Among 10 crystals that contain gallium, we search for one with a volume per atom of 22.625 Å³, within 0.600 Å³, calculating each candidate in turn with rev-vdW-DF2 in VASP. For each candidate, the table lists the mean atomic mass, which is known beforehand.

```
candidate    structure  mean atomic mass (u)
Ga3InSe4          P3m1                    80
Ga2Ge3Se6          R3m                    76
Ga2Se3           P-3m1                    75
GaBN2             Pmma                    27
GaIn7Te4Se4         Pm                   106
ZnGa2SnO6        P-6m2                    42
GaB3P2N2            Cm                    24
Ga3InB2N6         P3m1                    36
Ga3B3As2N4        P3m1                    37
Ga2NiS4           C2/m                    47
```

For crystals that contain gallium, earlier results link the two properties: where the mean atomic mass is higher, the volume per atom is mostly larger too. That pattern steers the search. We begin with Ga3InB2N6, which gives 11.146 Å³. The result falls short. The next candidate, Ga2Ge3Se6, has a higher mean atomic mass of 76 u and yields 22.722 Å³. That matches the target of 22.625 Å³, and the search ends after two runs.